Using the unnamed code with r2SCAN+rVV10, we determined which biaxial strain in the (001) plane brings the band gap of NbVZnCdO7 (P1) to 3.238 eV, allowing a deviation of 0.006 eV. All calculations used structures that had been relaxed beforehand with PBE. Runs are available at -3, -2, -1 and 0 % and at no other settings.

The first run, at −2 %, gives 3.278 eV. This is too high, and since a single run does not indicate which direction to take, a second run was performed at −1 %. It gives 3.248 eV. The change is in the correct direction but too small. A run at 0 %, further along, gives 3.220 eV. Settings −1 % and 0 % are adjacent among those available, and the target of 3.238 eV lies between their results, yet neither result falls within the tolerance. The closer of the two is −1 %, with 3.248 eV. A linear interpolation between the two results reaches the target at about −0.6 %.